**Picking a crystal from crystals of space group P3m1 by its maximum zone-centre phonon frequency without LO shift**

Among 9 crystals of space group P3m1, I wanted one with a maximum zone-centre phonon frequency without LO shift of 267 cm⁻¹, to within 20 cm⁻¹. The maximum zone-centre phonon frequency without LO shift was calculated with MACE-MPA-0 in MACE for one candidate at a time.

The candidates, with their known mean atomic mass:

| candidate | mean atomic mass (u) |
|---|---|
| TiVCN | 31.2 |
| TiSnTe | 98.1 |
| Mg2BeSeS2 | 33.5 |
| AlGa3SbN3 | 50.0 |
| Zn8TeSe3S4 | 63.5 |
| Al2GaB3P6 | 28.5 |
| SnPb2SeS2 | 112.7 |
| TiTa4NbC2N4 | 78.7 |
| V3CrMoN5 | 37.1 |

In earlier results for crystals of space group P3m1, the maximum zone-centre phonon frequency without LO shift is mostly lower when the mean atomic mass is higher. This trend guides the choice.

First candidate: TiTa4NbC2N4, with 496 cm⁻¹. Above the target, so I went to a higher mean atomic mass. SnPb2SeS2 (112.7 u) gives 238 cm⁻¹. Below the target, so I went to a lower mean atomic mass. TiSnTe (98.1 u) gives 255 cm⁻¹. TiSnTe meets the target with 255 cm⁻¹, after three runs.